## The uniaxial stress of GaInN2 (P3m1) and the strain along [0001] under uniaxial stress needed to reach a given value

Using PET-OMAD-S in UPET, we search for the strain along [0001] under uniaxial stress at which the uniaxial stress of GaInN2 (P3m1) equals 2.71 GPa to within 0.30 GPa. We should keep in mind that runs are possible only at -1, -0.5, +0.5 and +1 %.

Starting at +0.5 %, we obtain 1.28 GPa. So far the result is too low. Physics tells us that more stretching needs more tensile stress, and following that hint we move to +1 %, where the value comes out at 2.57 GPa. The result therefore lies close enough to the target of 2.71 GPa, and we stop after two runs.